## Search over biaxial strain in the (0001) plane for a target density of NbSiC2 (P3m1)

We look for the biaxial strain in the (0001) plane that brings the density of NbSiC2 (P3m1) to 4.814 g/cm³, to within 0.010 g/cm³, with PET-OMat-S calculations run in UPET 0.3.1. Only -1.6, -0.8, 0, +0.8 and +1.6 % are available as settings for the runs.

The run at 0 % comes first and returns 4.833 g/cm³.

The current result is too high. Because stretching a crystal usually lowers its density, the step goes to +1.6 %. It gives 4.731 g/cm³.

Since the runs at 0 % and +1.6 % bracket the target, we try +0.8 % in between and get 4.781 g/cm³.

Between the neighbouring settings 0 % and +0.8 % the result passes 4.814 g/cm³, yet both miss the tolerance. The nearer is 0 % at 4.833 g/cm³, and interpolating between them gives roughly +0.29 %.